Looking among films that contain cadmium for one with a given ionisation energy

Among 13 films that contain cadmium, which one reaches an ionisation energy of 5.84 eV, within 0.08 eV? Candidates are calculated one by one with PBEsol in the unnamed plane-wave code. Based on earlier calculations, the candidates have the following band gap:

| candidate | crystal structure | film | band gap (eV) |
|---|---|---|---|
| ZnCd2S3(100) | C2 | 6.0 Å | 1.923 |
| MgCd5SeS5(10-10) | P31m | 12.4 Å | 1.790 |
| Ca3CdO4(110) | P4/mmm | 9.5 Å | 1.913 |
| Cd2TeSe(11-20) | P3m1 | 11.1 Å | 1.266 |
| Zn2CdHg2Te5(010) | Imm2 | 6.7 Å | 1.043 |
| MgCdSeS(11-20) | P3m1 | 12.5 Å | 2.102 |
| NaCdSb(010) | Pnma | 4.7 Å | 0.622 |
| CdPb3Te4(11-20) | R-3m | 9.0 Å | 0.820 |
| MgZnCdO3(010) | Cm | 8.3 Å | 1.312 |
| Mg2Zn2CdTe5(010) | Imm2 | 4.4 Å | 2.137 |
| Zn2Cd2SeS3(11-20) | R3m | 4.0 Å | 2.257 |
| Cd4HgTe4Se(010) | Imm2 | 11.4 Å | 0.808 |
| Mn3Cd2Te5(11-20) | R3m | 4.5 Å | 0.366 |

The choice is guided by a trend seen in earlier results for films that contain cadmium: a larger band gap mostly goes with a higher ionisation energy.

The first candidate is Ca3CdO4(110), and its ionisation energy comes out as 4.19 eV.

With the last result too low, Zn2Cd2SeS3(11-20) follows (band gap 2.257 eV, which is larger), and it gives 5.96 eV.

Drawing a straight line through the last two points, the target sits near a band gap of 2.234 eV. The closest remaining candidate is Mg2Zn2CdTe5(010) at 2.137 eV, which gives 5.56 eV.

So the search ends without a match. Going by the results so far and the rule that guided the search, the crystal we want should have a band gap between 2.137 eV and 2.257 eV, but none of the untried candidates lies in that window. The closest I got was Zn2Cd2SeS3(11-20), at 5.96 eV.